Candidates for a given bulk modulus from crystals with the antifluorite structure

The question is which of 13 crystals with the antifluorite structure has a bulk modulus of 129.35 GPa, within 5.00 GPa. The bulk modulus is calculated one candidate at a time with LDA in GPAW 26.7.0. Earlier calculations give the mean nearest-neighbour distance for every candidate. The following table lists them.

| candidate | mean nearest-neighbour distance (Å) |
|---|---|
| Mg2Ge | 2.723 |
| Cu2Ge | 2.397 |
| K2O | 2.677 |
| Na2Se | 2.880 |
| Al2Pt | 2.537 |
| K2Se | 3.219 |
| K2Te | 3.430 |
| Al2Co | 2.408 |
| Ga2Pd | 2.528 |
| Be2Ge | 2.294 |
| Li2Se | 2.545 |
| Cu2Se | 2.453 |
| Co2P | 2.195 |

Among crystals with the antifluorite structure, a larger mean nearest-neighbour distance mostly goes with a lower bulk modulus. The search uses this rule to choose the next candidate. We start with Cu2Se. The calculation gives 110.46 GPa. The result falls short of the target. So we choose Cu2Ge, whose mean nearest-neighbour distance is smaller at 2.397 Å. Its result is 130.44 GPa. The tolerance is met by this crystal. The search took two runs in total.